## Matching a target band gap among crystals that contain titanium

Among 9 crystals that contain titanium, we look for a crystal whose band gap equals 2.6 eV within 0.1 eV. Each candidate is calculated in turn with TPSS in VASP 6.6.1. The following table gives the formation energy of each candidate as obtained in earlier calculations.

```
candidate          structure  formation energy (eV/atom)
TiMoSi                  P3m1                     −0.0644
Mg2HfTiO6              Fm-3m                     −2.6137
Y4Ti3SnO14              R-3m                     −3.2291
PbTiO3                  P4mm                     −2.3826
Sr2TiIrO6             P4/mmm                     −2.4292
Ba2HfTiO6              Fm-3m                     −3.2959
Ti2PdPtSi4                Pm                     −0.5058
TiVIrMo                F-43m                     −0.5340
YTiO3       cubic perovskite                     −3.0696
```

We rely on earlier results for crystals that contain titanium, in which a higher formation energy mostly accompanies a smaller band gap, to select among the candidates.

The search begins with Sr2TiIrO6, which yields 0.0 eV. This is too low, so we turn to a crystal with a lower formation energy: Y4Ti3SnO14, with −3.2291 eV/atom, gives 3.1 eV. The last two results place the target at a formation energy of about −3.1001 eV/atom on a straight line. Nearest among the remaining crystals is YTiO3 (−3.0696 eV/atom), which gave 0.0 eV. Search terminated without result. From the results so far and the search rule, the sought crystal should have a formation energy between −3.2291 eV/atom and −3.0696 eV/atom. None of the untried candidates falls in this interval. Closest value obtained: 3.1 eV, for Y4Ti3SnO14.